I wanted to find which of 13 crystals that contain aluminium has a band gap of 2.73 eV, within 0.10 eV, calculating the band gap for one candidate at a time with B3LYP in VASP. I took the structures from an earlier relaxation at the PBEsol level.

Known mean atomic mass of the candidates:

| candidate | mean atomic mass (u) |
|---|---|
| ScAlN2 (P3m1) | 24.99 |
| AlGaIn4N6 (Pm) | 53.34 |
| Sc2AlBN4 (P3m1) | 22.97 |
| AlGaInSb3 (P3m1) | 96.13 |
| AlCuW2O8 (C2/c) | 48.85 |
| La2ScAlO6 (P-6m2) | 44.58 |
| Al3InN4 (Cm) | 31.47 |
| Mg3ScAlO6 (R3m) | 21.90 |
| ScAlBi2O6 (P-6m2) | 58.59 |
| AlN (rock salt) | 20.49 |
| Al5In3Sb2As2P4 (Cm) | 62.29 |
| AlGaAsP (Pmc2_1) | 50.65 |
| Al4AsP3 (Amm2) | 34.47 |

To choose among the candidates, I rely on earlier results for crystals that contain aluminium, which show that those with a higher mean atomic mass mostly have a smaller band gap. Starting candidate: La2ScAlO6, result 5.18 eV. To bring the value down, I picked Al5In3Sb2As2P4, with a higher mean atomic mass (62.29 u), and got 1.69 eV. From a straight line through the last two results, the target lies at a mean atomic mass of about 57.01 u. The run for ScAlBi2O6, the nearest remaining candidate at 58.59 u, gave 2.80 eV. That matches the target of 2.73 eV within the tolerance, so this is the crystal I was after.